The goal is a minimum direct gap of 3.07 eV for Al4C3 (R-3m), with a tolerance of 0.01 eV. We vary the strain along [1-100] under uniaxial stress and calculate each case with DD-r2SCANH in VASP. The crystal structures were relaxed beforehand with r2SCAN, a different method from the one used for these values. Only a fixed set of settings can be run: -4.5, -3, -1.5 and 0 %.

We start at 0 %. The result is 3.15 eV. The first setting tried was the outermost one available. The value it produced was too high. Only one direction is left open. The next run uses −1.5 % and returns 3.12 eV.

Following the straight line through the last two runs leads to about −4.0 %. So the next run is at −4.5 %, which yields 2.99 eV. A straight line through the last two runs reaches the target at about −2.7 %. The nearest available setting is −3 %, which gives 3.07 eV. That is close enough to 3.07 eV, and we can stop here.